## Substitution energy among tin-doped crystals

Out of 11 tin-doped crystals, which one has a substitution energy of 3.825 eV (within 0.100 eV)? To find out, we calculated the substitution energy for the candidates one after the other, using r2SCAN in VASP.

We start from the distances to the site's neighbours of the candidates, which were calculated before:

```
candidate	crystal structure	defect	mean distance to neighbours (Å)
Hf4CoIr3Sb4	P-43m	Sn-doped, cell of 24 atoms	2.954
BaMg2Tl	Heusler	Sn-doped, cell of 32 atoms	3.364
Sb3AsSe3	R3m	Sn-doped, cell of 28 atoms	2.634
CrSi2	P6_422	Sn-doped, cell of 27 atoms	2.605
SiGe	R-3m	Sn-doped, cell of 32 atoms	2.549
AlGaAg2Se4	I-4	Sn-doped, cell of 32 atoms	2.690
Si4Ge	R3m	Sn-doped, cell of 30 atoms	2.534
SiTe2	–	Sn-doped, sheet, cell of 24 atoms	2.767
Cr2O3	R-3c	Sn-doped, cell of 40 atoms	2.064
B5Sb2AsP2	R3m	Sn-doped, cell of 30 atoms	2.222
Mg2Ge	antifluorite	Sn-doped, cell of 48 atoms	2.847
```

For tin-doped crystals, a larger distance to the site's neighbours usually goes along with a lower substitution energy, based on earlier results. This helped us choose the next candidate.

We started with Sn-doped Hf4CoIr3Sb4, which gives 0.801 eV. The result is too low. Sn-doped B5Sb2AsP2, with a distance to the site's neighbours of 2.222 Å, is a candidate with a smaller distance to the site's neighbours, and it gives 0.638 eV. The result for Sn-doped B5Sb2AsP2 is further from the target than before, which the rule of thumb did not predict. The distance to the site's neighbours is only part of the story, and the search goes on. Since the value was below the target, the search moved to a smaller distance to the site's neighbours with Sn-doped Cr2O3, at 2.064 Å, which gave 3.762 eV. That is close enough, so this is the one.